Picking out a crystal of wanted Debye temperature from crystals of two elements

Target: a Debye temperature of 263.67 K, within 10.00 K, from a pool of 10 crystals of two elements. Each run covers one candidate, using PET-OMat-S in UPET. Each candidate's mean atomic mass is known beforehand and given below.

```
candidate           mean atomic mass (u)
NbGe3 (Pm-3n)                       77.7
MnFe3 (P2/m)                        55.6
TiAl3 (Cu3Au type)                  32.2
TlSe (I4/mcm)                      141.7
Cu3Ru (P4/mmm)                      72.9
CrW4 (R-3m)                        157.5
AgMo3 (Pm-3n)                       98.9
Ge7Sn3 (Imm2)                       86.5
Ta2Ag (CdI2 type)                  156.6
PtP2 (Pa-3)                         85.7
```

Guiding the search is a trend seen earlier in crystals of two elements, whose members with a higher mean atomic mass mostly show a lower Debye temperature. Starting from MnFe3, the calculated Debye temperature is 464.47 K. Above target, so we choose a higher mean atomic mass. AgMo3 (98.9 u) gives 269.91 K. Here the search ends, since this is the crystal that was looked for.